The aim here is to find at which share of In replaced by Ga the mean nearest-neighbour distance of In4SbP3 (P-43m) comes to 2.47 Å, within 0.01 Å. I answer this with r2SCAN calculations in the unnamed plane-wave code. Calculations can be carried out only at the following settings: 0, 25, 50, 75 and 100 %.

I started the search at 100 %, which gave 2.42 Å.
My first run, at an end of the range of settings, fell short of the target. With every remaining setting on one side of it, I continued with 75 % and obtained 2.45 Å.
From a linear estimate through the last two points, the target should lie at roughly 58 %. I chose 50 % as the nearest available setting, which gave 2.48 Å.
This lies within the tolerance around the target of 2.47 Å, so I ended the search after three runs.